Among 11 sheets that contain indium, one with a minimum direct gap within 0.030 eV of 1.533 eV is sought. Calculations are performed with r2SCAN+rVV10 in the unnamed code for a single candidate at a time. The table below lists the mean nearest-neighbour distance of the candidates, taken from earlier calculations.

| candidate | form | mean nearest-neighbour distance (Å) |
|---|---|---|
| GaIn3Se3S | single layer | 2.52 |
| ScInTe3 | 2 layers | 2.81 |
| GaIn5Se6 | single layer | 2.59 |
| InSe | parallel, Se over In | 2.64 |
| In2SeS | 2 layers | 2.55 |
| GaIn5S6 | single layer | 2.47 |
| Li3Ga2InS6 | single layer | 2.35 |
| InTe | single layer | 2.81 |
| GaInSe2 | 4 layers | 2.51 |
| In6Se5S | 2 layers | 2.61 |
| In2Se3 | single layer | 2.59 |

The choice of candidates is guided by earlier results for sheets that contain indium, in which a larger mean nearest-neighbour distance mostly accompanies a smaller minimum direct gap. The first candidate is GaIn5Se6, with a calculated minimum direct gap of 2.108 eV. The value is above the target. A larger mean nearest-neighbour distance is therefore sought, and ScInTe3 (2.81 Å) is calculated next, giving 0.950 eV. This is too low, so a crystal with a smaller mean nearest-neighbour distance is taken next. The choice is InSe, with a mean nearest-neighbour distance of 2.64 Å, and it gives 1.530 eV. This result matches the target within the tolerance, so the crystal is the one being looked for. The search required three runs.